This search looked for the strain along [1-100] under uniaxial stress that brought the density of states near the Fermi level of HfAlNi (P-62m) to 0.463 states/eV per atom, with a tolerance of 0.005 states/eV per atom, using PBEsol in VASP 6.6.1. Calculations could be carried out only at -3.6, -2.4, -1.2 and 0 %.

Starting at 0 %, the calculated value was 0.422 states/eV per atom. A value that was too low came from the first run, which had used the setting at the end of the range. The search therefore continued with -2.4 % on the only side left, and this run gave 0.483 states/eV per atom. A linear estimate from the last two runs put the target at about -1.6 %, so the next run was made at the nearest available setting, -1.2 %. It gave 0.461 states/eV per atom. This met the tolerance, and no further runs were needed. In total, three runs were made.